## Searching crystals of space group I4mm for a chosen effective hole mass

Among 9 crystals of space group I4mm, find one with an effective hole mass of 0.386 mₑ to within 0.030 mₑ. Each candidate needs its own PBEsol calculation in Quantum ESPRESSO 7.5. Each candidate's band gap is already known from earlier work. Here they are.

```
candidate      band gap (eV)
ZrTiPb2O6              2.192
Hf2TiSnPb4O12          2.343
BaLaAlO4               2.692
ZrHf3Pb4O12            2.177
BaLaScO4               2.895
HfTiPb2O6              2.252
HfTiSn2O6              1.440
HfTiGe2O6              1.493
Ca2Pb2BiSbS            0.617
```

In crystals of space group I4mm, band gap and effective hole mass mostly move together. Those with a larger band gap tend to have a larger effective hole mass. We choose with this in mind.

Our first choice is ZrHf3Pb4O12. The calculation gives 0.556 mₑ. This is above the target. Next comes HfTiGe2O6, whose band gap is smaller: 1.493 eV. It gives 0.635 mₑ. HfTiGe2O6 does not follow the rule of thumb. Its result is further from the target. Other things besides the band gap matter, so we press on. A smaller band gap should bring the value down. So we try Ca2Pb2BiSbS, at 0.617 eV. The result is 0.398 mₑ. This is the crystal we were looking for.